The aim was to find the biaxial strain in the (110) plane for which the Fermi velocity of AlCu (P4/mmm) equals 9.39 ×10⁵ m/s to within 0.02 ×10⁵ m/s. To this end, r2SCAN calculations were run with the unnamed code. For this search, computations are limited to the settings -2, -1, 0, +1 and +2 %.

The search was started at 0 %. The result was 9.45 ×10⁵ m/s. With the value above the target and only one run available, a second point was required. At -2 %, 9.22 ×10⁵ m/s was obtained. Since the target is bracketed by the runs at -2 % and 0 %, -1 % was chosen as an intermediate setting. It yielded 9.35 ×10⁵ m/s. The search is ended without a suitable setting. For the neighbouring settings -1 % and 0 %, results on either side of 9.39 ×10⁵ m/s were obtained, and neither lies within the tolerance. The nearest result, 9.35 ×10⁵ m/s, was given by -1 %. Linear interpolation between the two places the target at about -0.6 %.